## Selection among crystals that contain barium by band gap

The task is to find, among 13 crystals that contain barium, one with a band gap of 2.855 eV ± 0.300 eV. The candidates are calculated one after another with PBEsol+D3(BJ) in GPAW 26.7.0. Before these calculations, the structures had been relaxed with a different method, PBE. The search is guided by the mean atomic mass, which is known for all candidates:

\begin{tabular}{lrr}
\hline
candidate & structure & mean atomic mass (u) \\
\hline
BaCO3 & Pnma & 39.47 \\
Ba2CuS3 & P-6 & 72.40 \\
BaSrF4 & R-3m & 50.16 \\
Ba8Pb2AsP & Amm2 & 134.91 \\
Ba3Hg3As2P & P-6 & 132.73 \\
Ba2ZnS3 & P-6 & 72.70 \\
BaNaGaIn2P4 & P-42m & 64.84 \\
BaSr3F8 & Pm-3m & 46.01 \\
Ba2MgB6O12 & R-3 & 26.47 \\
BaCaCu2O4 & Amm2 & 46.06 \\
BaCuO2 & Cmcm & 58.22 \\
BaSb2O6 & P-31m & 52.98 \\
Ba3Zn3P2TeO14 & P321 & 44.42 \\
\hline
\end{tabular}

For crystals that contain barium, earlier results suggest that a higher mean atomic mass usually comes with a smaller band gap, so the choice follows that trend. The search begins with BaNaGaIn2P4, and the result is 0.000 eV. The value is too low. Moving to a lower mean atomic mass, we calculate Ba2MgB6O12, whose mean atomic mass is 26.47 u, and obtain 5.067 eV. A straight line through the last two results puts the target at a mean atomic mass of about 43.22 u. Of the remaining candidates, Ba3Zn3P2TeO14 comes nearest (44.42 u) and gives 2.801 eV. With a result this close to 2.855 eV, this crystal is the one looked for, and the search is complete.